**Determination of the pressure that yields a prescribed mean nearest-neighbour distance in CoNi4Si10 (R-3m)**

A sequence of runs with SevenNet-l3i5 in SevenNet is carried out to identify the pressure at which the mean nearest-neighbour distance of CoNi4Si10 (R-3m) equals 2.290 Å within 0.002 Å. The settings considered here are restricted to 0, 3, 6 and 9 GPa.

A first calculation at 3 GPa gives 2.310 Å.
It is known that pressure usually brings the atoms closer together. With the current value too high, the calculation was therefore repeated at 9 GPa, which yielded 2.290 Å.
The target is thus reached within the tolerance, and the search was completed after two runs.